### Finding a crystal with a set effective electron mass among crystals of two elements

Among 13 crystals of two elements, one with an effective electron mass of 0.11 mₑ is sought. The tolerance is 0.02 mₑ. Calculations use GLLB-SC in GPAW 26.7.0 and cover one candidate per run. The geometries come from a prior relaxation with PBE. Earlier calculations give the band gap for every candidate. The table lists them.

| candidate | structure | band gap (eV) |
|---|---|---|
| GeO2 | Pnma | 5.1 |
| AlN | wurtzite | 6.2 |
| GaN | P6_3/mmc | 2.2 |
| GeO2 | P4_12_12 | 6.1 |
| BN | wurtzite | 7.8 |
| Sn3N4 | Fd-3m | 1.0 |
| RbF | rock salt | 11.3 |
| LiCl | NiAs type | 10.3 |
| GaN | wurtzite | 2.9 |
| ZnSe | wurtzite | 2.2 |
| HgSe | P3_221 | 2.0 |
| Li3Bi | P6_3/mmc | 1.2 |
| PbSe | rock salt | 1.1 |

For crystals of two elements, earlier results link the band gap to the effective electron mass. A larger band gap mostly means a larger effective electron mass. Candidates are chosen accordingly. The first candidate is RbF. Its effective electron mass comes out as 0.54 mₑ. The value lies above the target. So the next candidate should have a smaller band gap. GaN (wurtzite) is chosen, at 2.9 eV. Its result is 0.18 mₑ. A straight line through the last two results puts the target at a band gap of about 1.3 eV. Among those left, Li3Bi comes nearest, at 1.2 eV. It gives 0.30 mₑ. Li3Bi did not bring the result closer. The band gap is only a rough guide. Since the value is too high, Sn3N4 follows. Its band gap of 1.0 eV is smaller. The calculation gives 0.10 mₑ. This crystal matches the target of 0.11 mₑ. The search is complete after four runs.